Sought: which of 15 crystals of four elements has a maximum zone-centre phonon frequency without LO shift of 596.27 cm⁻¹, within 20.00 cm⁻¹. The maximum zone-centre phonon frequency without LO shift is calculated with optB88-vdW in CP2K, one candidate at a time. Known volume per atom of the candidates, from previous calculations:

| candidate | structure | volume per atom (Å³) |
|---|---|---|
| PbBiAsI2 | P-6m2 | 46.51 |
| HfWCN | P4/mmm | 11.12 |
| BiSbTeSe2 | R3m | 31.33 |
| Au3AsSeS2 | Cm | 23.32 |
| CsKHCl | P4mm | 33.02 |
| BiSbTe2Se | R3m | 33.65 |
| SnBiSbTe4 | R3m | 35.42 |
| Al3AsSeS2 | Cm | 21.67 |
| AlIn2Sb2P | I-4m2 | 31.10 |
| PtGe3Se2S2 | Imm2 | 20.71 |
| CoIrRuW | Pmmm | 13.63 |
| AlInBiAs | P3m1 | 31.69 |
| GeSb2Te2S2 | R3m | 28.05 |
| YSc2InN4 | Pmmm | 12.78 |
| NbWSe2S2 | P3m1 | 20.49 |

Among crystals of four elements, a larger volume per atom has mostly gone with a lower maximum zone-centre phonon frequency without LO shift in earlier results. The choice is guided by this.

BiSbTe2Se is calculated first. Its maximum zone-centre phonon frequency without LO shift comes out as 162.14 cm⁻¹. Below target, so the next candidate has a smaller volume per atom: HfWCN at 11.12 Å³, giving 582.09 cm⁻¹. This crystal is the one sought, and the search ends.